# A search over the share of Ag replaced by K for a desired Debye temperature in AgCl (rock salt)

Calculations with PBEsol in Quantum ESPRESSO are used to find the share of Ag replaced by K at which the Debye temperature of AgCl (rock salt) matches 236.6 K, with a tolerance of 5.0 K. Runs were possible at 0, 25, 75 and 100 % only, and the discussion below is confined to these settings.

The first calculation, at 75 %, gives 218.5 K. The result is too low. Since one run alone does not indicate the direction in which to proceed, a further calculation follows at 25 %, which yields 180.9 K.

The straight line defined by the last two results crosses the target at roughly 99 %. The run at 100 %, the nearest setting, gives 235.6 K. As this value is within the tolerance of the target, the search is concluded, having required three runs in total.

The runs described above are collected in the table below, in the order in which they were carried out.

| share replaced (%) | elastic Debye temperature (K) |
|---|---|
| 75 | 218.5 |
| 25 | 180.9 |
| 100 | 235.6 |